# Search over the biaxial strain in the (001) plane for a target in-plane stress in HfCl4 (P2/c)

Objective: the biaxial strain in the (001) plane at which HfCl4 (P2/c) has an in-plane stress of 0.40 GPa, to within 0.05 GPa. Method: rev-vdW-DF2 as implemented in Quantum ESPRESSO. Calculations are available only at the following settings: -2, -1, +1 and +2 %.

The first setting, −2 %, yields −0.58 GPa.

The current value is too low. Since more stretching needs more tensile stress, the next run uses −1 % and gives −0.27 GPa.

Taking the last two results as linear gives about +1.2 % for the target. The nearest available setting is +1 %, with 0.20 GPa.

The linear estimate is +1.9 %. The nearest setting, +2 %, is calculated next and gives 0.38 GPa.

The target of 0.40 GPa is thus reached within tolerance after four runs.

The table below lists every run in the sequence in which it was carried out.

```
strain (%)  in-plane stress (GPa)
−2                          −0.58
−1                          −0.27
1                            0.20
2                            0.38
```